# Search among crystals of space group Imm2 that contain phosphorus for a given longitudinal speed of sound

Which of the 12 crystals of space group Imm2 that contain phosphorus reaches a longitudinal speed of sound of 5.61 km/s, within 0.10 km/s? To answer this, PET-OMat-S calculations in UPET are run for one candidate at a time. The table below lists the mean nearest-neighbour distance for each candidate, taken from earlier calculations.

| candidate | mean nearest-neighbour distance (Å) |
|---|---|
| In5As3P2 | 2.614 |
| Ga3AsP2 | 2.399 |
| Al5AsP3N | 2.273 |
| GaIn2Sb2P | 2.600 |
| Al5As2P3 | 2.403 |
| Ga5AsP3N | 2.296 |
| GaIn4As3P2 | 2.541 |
| Ga2In3As3P2 | 2.503 |
| AlGaInP3 | 2.422 |
| TaVAsP | 2.494 |
| NbVP2 | 2.445 |
| In5AsP3N | 2.490 |

Among crystals of space group Imm2 that contain phosphorus, a larger mean nearest-neighbour distance has mostly gone with a lower longitudinal speed of sound in earlier results. The choice of candidates follows this trend. A first calculation, for In5As3P2, yields a longitudinal speed of sound of 4.21 km/s. With the result too low, TaVAsP is chosen for its smaller mean nearest-neighbour distance of 2.494 Å. It yields 5.65 km/s. Its value matches the target of 5.61 km/s within the tolerance, so the search ends here.